The question was which of 11 point defects in crystals that contain aluminium would give a substitution energy of 2.3 eV, with a tolerance of 0.1 eV. Candidates were calculated one after the other with PBEsol in the unnamed plane-wave code.

For each candidate, the change in volume per atom was available from previous calculations. These values are listed here.

```
candidate      crystal structure                                                                defect  change in volume (%)
Ti2Al2RhIrRu2               I4mm                                            Ni-doped, cell of 32 atoms                  −0.5
MnAlFe2                     Immm  Ga-doped, +0.75% biaxial strain in the (100) plane, cell of 32 atoms                   0.0
Al3Rh2Ru                  P4/mmm                                            Pb-doped, cell of 24 atoms                   3.3
Al3InN4                     P3m1                                            Si-doped, cell of 32 atoms                  −0.5
Al3Ni                       Cmmm                                            Ge-doped, cell of 32 atoms                   0.2
ScAl3O6                       R3                                             F-doped, cell of 40 atoms                   1.0
Al6GaP7                       Cm                                            Hg-doped, cell of 42 atoms                   0.8
Al6CoNiCu2                  P3m1                                            Cd-doped, cell of 30 atoms                   2.5
Ti2AlN                  P6_3/mmc                                            Co-doped, cell of 32 atoms                  −1.2
TiAl2O5                     Cmcm                                             S-doped, cell of 48 atoms                   3.7
AlIn3N4                       Cm                                             O-doped, cell of 32 atoms                   0.6
```

Among point defects in crystals that contain aluminium, earlier results indicated that the substitution energy was mostly higher where the change in volume per atom was larger. The search was guided by this.

First, S-doped TiAl2O5 was calculated, giving a substitution energy of 4.8 eV.

Since the value was too high, the next candidate had a smaller change in volume per atom. This was F-doped ScAl3O6, with a change in volume per atom of 1.0 %, and it gave 2.7 eV.

From the last two results, a linear estimate pointed to a change in volume per atom of about 0.5 %. Among the remaining candidates, O-doped AlIn3N4 was closest, with 0.6 %, and its result was −2.2 eV.

A linear estimate based on the last two results gave a change in volume per atom of about 1.0 %. Hg-doped Al6GaP7, with 0.8 %, came nearest of the candidates left and gave 2.3 eV.

This was the crystal we had been looking for, and the search ended there.